The question was which of 16 crystals of the NiAs type had a Fermi velocity of 4.89 ×10⁵ m/s, within 0.30 ×10⁵ m/s. We calculated the Fermi velocity one candidate at a time, with PBEsol in Elk.

The mean atomic mass did not need calculating. It was known for all candidates, as follows.

\begin{tabular}{lr}
\hline
candidate & mean atomic mass (u) \\
\hline
CrN & 33 \\
GeTe & 100 \\
CoS & 45 \\
HfC & 95 \\
GePb & 140 \\
ZrN & 53 \\
AlSb & 74 \\
ScS & 39 \\
ScSe & 62 \\
TiTe & 88 \\
PtSn & 157 \\
AlAs & 51 \\
CrP & 41 \\
TiS & 40 \\
NiS & 45 \\
ZnSe & 72 \\
\hline
\end{tabular}

For crystals of the NiAs type, earlier data linked mean atomic mass and Fermi velocity. A higher mean atomic mass mostly came with a higher Fermi velocity. That guided which candidate we tried. The first candidate was CoS. Its Fermi velocity came out as 3.00 ×10⁵ m/s. The value fell short, so we moved to a higher mean atomic mass. ZnSe, at 72 u, gave 3.50 ×10⁵ m/s. The linear estimate gave a mean atomic mass of about 147 u. GePb, at 140 u, was the nearest candidate left. Its result was 10.40 ×10⁵ m/s. Fitting a straight line to the last two results gave a mean atomic mass of about 86 u. The next run was on TiTe, with 88 u. The value was 2.13 ×10⁵ m/s. From the last two results, a straight line pointed to a mean atomic mass near 105 u. We took GeTe, whose mean atomic mass was 100 u. It gave 6.77 ×10⁵ m/s. We drew a straight line through the last two results. It reached the target at a mean atomic mass of about 95 u. The closest remaining candidate was HfC (95 u). It gave 4.89 ×10⁵ m/s. This was the crystal we were looking for. The search stopped.